At which biaxial strain in the (001) plane does the band gap of TiPtSi (half-Heusler) reach 0.770 eV, within 0.006 eV? Calculations with revPBE in Elk 10.4.9 answer this. Before these calculations, each structure was relaxed with PBE. No settings other than -2.4, -1.6, -0.8 and 0 % are available for runs.

At -0.8 % the result is 0.849 eV. The result lies above the target, and a single run gives no direction. The run at -2.4 % gives 0.773 eV. That is close enough to the target, so the search stops here.